Suppose we need a crystal with a Fermi velocity of 1.243 ×10⁵ m/s, within 0.200 ×10⁵ m/s, from a set of 9 crystals of two elements. Calculations with PBE in GPAW are done for one candidate after another. The geometries used here come from an earlier relaxation with rev-vdW-DF2. The following table gives the known mean atomic mass for every candidate.

```
candidate  structure  mean atomic mass (u)
GeSe2      CdI2 type                  76.9
FeCl2           R-3m                  42.2
FeCl2          P-3m1                  42.2
CuBr2      CdI2 type                  74.5
FeCl2       fluorite                  42.2
FeCl2      CdI2 type                  42.2
FeS           P4/nmm                  44.0
PtTe            R-3m                 161.3
CoTe2      CdI2 type                 104.7
```

The choice is guided by a trend seen in earlier results for crystals of two elements: a higher mean atomic mass mostly comes with a higher Fermi velocity. For CuBr2, the first candidate, the result is 1.468 ×10⁵ m/s. This is too high, so we turn to a crystal with a lower mean atomic mass: FeS, with 44.0 u. It gives 3.139 ×10⁵ m/s. Against expectation, FeS moved away from the target, a reminder that the mean atomic mass is only a rough guide. Since the result is too high, we move to FeCl2 (P-3m1), whose mean atomic mass of 42.2 u is lower. Its result is 1.371 ×10⁵ m/s. This crystal is the one we were looking for, found after three runs.